In this example we had 9 crystals of space group P4/mmm and wanted to find one with a minimum optical phonon frequency of 61 cm⁻¹, within 2 cm⁻¹. We calculated the minimum optical phonon frequency with PET-OMat-S in UPET 0.3.1, one candidate at a time. Before starting, we collected the bulk modulus of every candidate from earlier calculations, as shown in the following table.

```
candidate  bulk modulus (GPa)
V2FeAu                    162
CsBe4P3                    51
MnAl2Ag                   110
Al5Fe3                    149
Sc2ZnPb                    66
Fe6CoPt                   166
ZrTi2VN4                  249
TaCo2Ag                   203
Mn3Fe3Ni4                 108
```

From earlier results we knew that, for crystals of space group P4/mmm, the minimum optical phonon frequency mostly rose with the bulk modulus. So when we needed a higher minimum optical phonon frequency, we looked at candidates with a higher bulk modulus.

The first candidate was ZrTi2VN4, and its minimum optical phonon frequency came out as 118 cm⁻¹.

Too high. We moved to a crystal with a lower bulk modulus and chose MnAl2Ag, at 110 GPa. Its result was 76 cm⁻¹.

We drew a straight line through the last two results. It reached the target at a bulk modulus of about 60 GPa, so we took Sc2ZnPb, the closest remaining candidate at 66 GPa. It gave 79 cm⁻¹.

Here the rule of thumb failed: the result for Sc2ZnPb was further from the target than before. Other things besides the bulk modulus played a part, so we went on. We were above the target. Following the rule of thumb, we tried CsBe4P3, whose bulk modulus of 51 GPa is lower. The result was 61 cm⁻¹.

This crystal met the target of 61 cm⁻¹ within the tolerance, so we stopped.